The goal is a mean nearest-neighbour distance of 2.8966 Å for ScAl (CsCl type), within 0.0008 Å. We vary the biaxial strain in the (111) plane and calculate with PET-OMAD-S in UPET. Calculations are available only at 0, +1.5, +3 and +4.5 %.

We start at +3 %. This gives 2.8841 Å.

Too low so far. With one run, the way is unclear. We test 0 %, which gives 2.8961 Å. This is within the tolerance of the target, so the search stops.